## Screening crystals of space group R-3m for a wanted Fermi velocity

The question here is which of 9 crystals of space group R-3m has a Fermi velocity of 1.25 ×10⁵ m/s, within 0.20 ×10⁵ m/s. We calculate the Fermi velocity for one candidate at a time with optB88-vdW in SIESTA.

Here are the candidates with their known mean atomic mass:

\begin{tabular}{lr}
\hline
candidate & mean atomic mass (u) \\
\hline
TiSe2 & 69 \\
IrRu & 147 \\
NbS2 & 52 \\
TaS2 & 82 \\
AuO2 & 76 \\
RhRu & 102 \\
CuCl2 & 45 \\
FeCl2 & 42 \\
CoRu & 80 \\
\hline
\end{tabular}

Among crystals of space group R-3m, a higher mean atomic mass has mostly gone together with a higher Fermi velocity in earlier results, which helps guide the choice here.

First up is TaS2, with a Fermi velocity of 4.93 ×10⁵ m/s. To bring the value down, we choose a crystal with a lower mean atomic mass, namely FeCl2 (42 u). The result is 1.37 ×10⁵ m/s. The result falls inside the tolerance, so this crystal is the one we were after.